### Selecting from crystals of space group Cm that contain selenium by longitudinal speed of sound

Among 11 crystals of space group Cm that contain selenium, we look for a longitudinal speed of sound of 3.056 km/s, allowing 0.040 km/s. Candidates are calculated one after another with MACE-MPA-0 in MACE.

Earlier calculations give the volume per atom of each candidate, listed below.

\begin{tabular}{lr}
\hline
candidate & volume per atom (Å³) \\
\hline
Zn4Cd2TeSe2S3 & 24.7 \\
Cd2Hg3Te3Se2 & 34.3 \\
Zn3CdHg2Se6 & 27.1 \\
Al2GaInSe6 & 26.6 \\
CdCu2SiSeS3 & 20.5 \\
InCoAgSe3 & 25.7 \\
LaScTa2Se8 & 28.0 \\
Tl3AsSe2S & 31.2 \\
GaCd2CuSe4 & 26.4 \\
CdCoSe2 & 24.4 \\
Zn3CdHg2Se3S3 & 25.0 \\
\hline
\end{tabular}

Earlier results for crystals of space group Cm that contain selenium show that those with a larger volume per atom mostly have a lower longitudinal speed of sound, which guides our choice among them.

Starting with Cd2Hg3Te3Se2, we obtain a longitudinal speed of sound of 2.850 km/s. The value is too low, and Tl3AsSe2S, having a smaller volume per atom of 31.2 Å³, is therefore examined. It gives 1.490 km/s. For Tl3AsSe2S, the value went the wrong way despite its volume per atom, which shows that other factors matter too. The search goes on. Since the value falls short, we try Zn4Cd2TeSe2S3, whose volume per atom is smaller at 24.7 Å³. It gives 3.956 km/s. A straight line through the last two results puts the target at a volume per atom of about 27.1 Å³. The closest remaining candidate is Zn3CdHg2Se6 (27.1 Å³), which gives 3.362 km/s. A linear estimate from the last two points suggests a volume per atom near 28.3 Å³. Of those left, LaScTa2Se8, at 28.0 Å³, comes closest and yields 3.074 km/s. This crystal is the one we were looking for, and the search ends here after five runs.